We want to find the thickness of a film with (11-20) faces at which the ionisation energy of AlGaSbAs (R3m) reaches 5.111 eV, within 0.020 eV. We answer this with calculations using HSE06@PBE in GPAW. The structures used here come from an earlier relaxation with PBE. The runs are limited to 4.2, 6.3, 8.4 and 10.6 Å.

We begin with a run at 6.3 Å. It gives 5.229 eV. This is above the target. We cannot yet tell which way to move. A second run at 10.6 Å gives 5.125 eV. So the target of 5.111 eV is met within the tolerance. It took two runs.